Among 13 crystals that contain selenium, the search looks for a density of 4.0 g/cm³, allowing 0.2 g/cm³. Each candidate is calculated separately with PBE+D3(BJ) in VASP 6.6.1. The candidates and their known mean atomic masses:

```
candidate	mean atomic mass (u)
ZrHfTi2Se8 (Pmm2)	83.10
WMo2Se3S3 (Cm)	78.76
Re2SeS3 (Pm)	91.26
NbW3Te2Se6 (P3m1)	114.45
TaWTeSe3 (Imm2)	121.55
WMoSe6 (Pmma)	94.20
In2Se3 (P3m1)	93.31
MoTeSe (P2_1/m)	100.84
ReMoSeS3 (P3m1)	76.22
Se3Cl2 (P2_1/c)	61.56
Sb2As2Te3Se3 (Cm)	101.31
Sn5Se2S8 (P-3m1)	67.20
W2TeSe3 (P-3m1)	122.03
```

Previous results on crystals that contain selenium indicate that the density is mostly higher when the mean atomic mass is higher. This trend directs the search.

The calculation for ZrHfTi2Se8 comes first and yields 5.8 g/cm³. Above target, so the next candidate is Sn5Se2S8, with a lower mean atomic mass of 67.20 u. It gives 4.8 g/cm³. The value is too high. The candidate Se3Cl2 has a lower mean atomic mass, 61.56 u, and its result is 4.0 g/cm³. With this result inside the tolerance, the crystal is identified and the search is complete after three runs.